The task: find the pressure that gives KOs2S6 (Fd-3m) a mean nearest-neighbour distance of 2.43 Å, within 0.01 Å. We calculate with PBEsol in SIESTA. We restrict the search to the settings we can compute, which are 0, 2, 4 and 8 GPa.

We start at 0 GPa. The result is 2.45 Å. Physics points the way here: pressure usually brings the atoms closer together. With the value too high, we pick 4 GPa. The result is 2.41 Å. We draw a straight line through the last two results. It hits the target near 2.0 GPa. We run at 2 GPa, the closest setting, and get 2.43 Å. This lies within the tolerance of the target, so the search ends.